At what biaxial strain in the (001) plane does the mean nearest-neighbour distance of Al3Ga2In3P8 (Cm) reach 2.3992 Å, within 0.0010 Å? Calculations with PBEsol in VASP 6.6.1 answer this. Runs are available only at -1.5, -0.75, 0, +0.75 and +1.5 %.

The first calculation is done at 0 %. It gives 2.3889 Å.

So far the result is too low. Since stretching a crystal usually moves its atoms apart, the search moves to +0.75 %. The value there is 2.3962 Å.

The last step went the right way but not far enough. The next run is at +1.5 %, further on. It gives 2.4032 Å.

The results for +0.75 % and +1.5 % lie on either side of 2.3992 Å. These two settings are neighbours, so nothing lies between them. Neither is close enough. +0.75 % comes closest, with 2.3962 Å. Interpolating in a straight line gives about +1.07 %.